# Finding the strain along [1-100] under uniaxial stress that gives AlBPN (P3m1) a target phonon-limited hole mobility at 300 K

At which strain along [1-100] under uniaxial stress does the phonon-limited hole mobility at 300 K of AlBPN (P3m1) reach 249.7 cm²/(V s), within 4.0 cm²/(V s)? You answer this with PBEsol calculations in Quantum ESPRESSO 7.5. For the mobility, the bands were fitted to HSE06 in VASP, and the electron–phonon couplings come from a GGA in Quantum ESPRESSO. For this task, you pick your runs from -1.5, -1, -0.5 and 0 % and from nothing else.

Run one uses −1.5 % and returns 263.7 cm²/(V s). The first value is too high, and the setting behind it already lies at the edge of the range. The remaining candidates all lie on one side, and −1 % comes next. It yields 249.8 cm²/(V s). That meets the target within the tolerance. The search ends here, after two runs.